# Search over shear strain between [1-100] and [0001] for a wanted band gap of Ga3As2P (P3m1)

Calculations with PBEsol in Quantum ESPRESSO were used to find the shear strain between [1-100] and [0001] at which Ga3As2P (P3m1) has a band gap of 0.65 eV, within 0.01 eV. Runs can only be carried out at the following settings: 0, +1.12, +2.25 and +3.38 %.

The search was started at 0 %, where 0.74 eV was obtained. Since the first run already used an extreme setting and its value came out too high, the search could only continue in one direction. The next run was made at +2.25 %, which gave 0.69 eV. A straight line through the last two results gives about +4.0 % for the target. The nearest available setting is +3.38 %, which gave 0.65 eV. This agrees with the target of 0.65 eV within the tolerance. In total, three runs were made.